# Tuning the density of SrGeO3 (P-62m) by pressure

The task is to locate the pressure at which SrGeO3 (P-62m) reaches a density of 4.39 g/cm³, with a tolerance of 0.01 g/cm³. Calculations were done with PBEsol in the unnamed code. Runs are available only at -2, -1, 0, 0.3, 3, 5 and 7.5 GPa.

The first run, at 0.3 GPa, gives 4.42 g/cm³.

The value so far is too high. Since pressure raises the density, the next run moves to -1 GPa, which gives 4.31 g/cm³.

A straight line through the last two runs reaches the target at about -0.05 GPa. The nearest available setting is 0 GPa, which gives 4.39 g/cm³.

The result meets the target (4.39 g/cm³) within tolerance. Search complete.

All runs described above are listed below in the order they were made.

```
pressure (GPa),density (g/cm³)
0.3,4.42
-1,4.31
0,4.39
```